# Finding the biaxial strain in the (001) plane that gives ZrTiO4 (Pmn2_1) a chosen mean nearest-neighbour distance

At which biaxial strain in the (001) plane does the mean nearest-neighbour distance of ZrTiO4 (Pmn2_1) reach 1.8849 Å, to within 0.0005 Å? We answer this with PET-MAD-S 1.6 calculations in UPET 0.3.1. Only the settings -2, -1, 0, +1 and +2 % are available for runs.

The search begins with a run at +1 %, which gives 1.8880 Å. Because stretching a crystal usually moves its atoms apart, a value that is too high calls for -1 % next. This run gives 1.8847 Å. This meets the target of 1.8849 Å within the tolerance, so no further runs are needed. In total the search took two runs. Interpolation between the runs gives about -0.88 % for exactly 1.8849 Å.